We search 10 crystals of three elements for a Young's modulus of 44 GPa, within 10 GPa, calculating one candidate after another with PBEsol in VASP 6.6.1.

For each candidate, the volume per atom is already known from earlier calculations, as listed here.

| candidate | volume per atom (Å³) |
|---|---|
| Ta2AsP (Imm2) | 16.263 |
| Cd2HgSe3 (P3m1) | 28.506 |
| YScB4 (Pmmm) | 10.876 |
| NbCuO3 (C2/m) | 13.786 |
| TaW2Mo (F-43m) | 16.002 |
| Co2IrMo (P4/mmm) | 12.268 |
| Al3GaSb4 (Pm) | 29.126 |
| ZrGeO3 (cubic perovskite) | 13.692 |
| Cs2ClF (P4/mmm) | 35.171 |
| KHF2 (I4/mcm) | 13.320 |

We can use what is known for crystals of three elements. In earlier results, those with a larger volume per atom mostly had a lower Young's modulus, so that is how we pick.

The first calculation, for ZrGeO3, gives a Young's modulus of 184 GPa. Above the target, so a larger volume per atom is next: Ta2AsP with 16.263 Å³. Result: 287 GPa. Against the rule of thumb, Ta2AsP landed further from the target. The volume per atom clearly is not the whole story, so we keep going. Since that is too high, we choose Cd2HgSe3, with a larger volume per atom of 28.506 Å³, and obtain 40 GPa. The search ends with Cd2HgSe3 at 40 GPa, after three runs.